Finding the pressure that gives Cu2HgSiS4 (I-42m) the right band gap

At what pressure does Cu2HgSiS4 (I-42m) arrive at a band gap of 0.585 eV, give or take 0.010 eV? The search below answers this with LDA calculations in GPAW. All values refer to crystal structures that were relaxed beforehand with HSE06. Because runs can only be performed at 0, 2, 4, 6 and 8 GPa, the question comes down to choosing among these settings.

Starting at 0 GPa, the calculation returns 0.431 eV.

Since the opening run was already at an extreme setting and fell short, the search could only move in one direction from there. It turned next to 4 GPa, which yields 0.590 eV. The result sits close enough to the target to count as a hit, and the search finishes after two runs.